Finding the strain along [001] under uniaxial stress that gives BaSrTi2O6 (Fm-3m) a chosen uniaxial stress

I wanted to know at which strain along [001] under uniaxial stress the uniaxial stress of BaSrTi2O6 (Fm-3m) reaches 1.251 GPa, within 0.200 GPa. I answered this with calculations using rigid-ion Morse in LAMMPS. My runs can be set up at -1.6, -0.8, +0.8 and +1.6 % and nowhere else.

My first run was at -0.8 %, and the result is -1.238 GPa. So far the value is too low. Since more stretching needs more tensile stress, I moved to +1.6 %, which gives 2.237 GPa. Taking the last two runs and joining them by a straight line gives about +0.92 % for the target. Running +0.8 %, the closest available, gives 1.156 GPa. With this result the search is finished, after three runs in total.